In this section, 10 point defects in crystals that contain gallium were searched for one with a substitution energy of 4.779 eV to within 0.200 eV. The runs were made one after another with PBEsol in VASP.

Earlier calculations had already given the change in volume per atom for every candidate. These values are collected below.

```
candidate    crystal structure                                                               defect  change in volume (%)
Al2Ga3InN6                P3m1                                           Hg-doped, cell of 36 atoms                  2.34
Mg6GaCu                   Amm2                                           Mn-doped, cell of 32 atoms                 -1.55
AlGa2In3As6              P-4m2                                           Ge-doped, cell of 24 atoms                  0.07
YScGaN3                   P3m1                                           Si-doped, cell of 24 atoms                 -2.25
AlGa3Sb2As2              P-4m2                                           Be-doped, cell of 32 atoms                 -2.08
AlGaIn2N4                 P3m1                                           Cd-doped, cell of 32 atoms                  2.40
Al4GaInAs6                C222                                           Sn-doped, cell of 24 atoms                  2.27
GaP                      I-4m2  Al-doped, +2.4% biaxial strain in the (001) plane, cell of 32 atoms                  0.07
GaAlP2                    P3m1                                           Zn-doped, cell of 36 atoms                 -0.37
GaIn2Sb2As                P3m1                                           Sn-doped, cell of 24 atoms                 -0.18
```

The selection was guided by earlier results for point defects in crystals that contain gallium, in which the substitution energy was mostly higher where the change in volume per atom was larger.

A first calculation, for Zn-doped GaAlP2, gave a substitution energy of 1.396 eV. Too low a value led to Cd-doped AlGaIn2N4, whose change in volume per atom of 2.40 % was larger. The calculation gave 4.673 eV. With this, the crystal in question had been found, and the search concluded.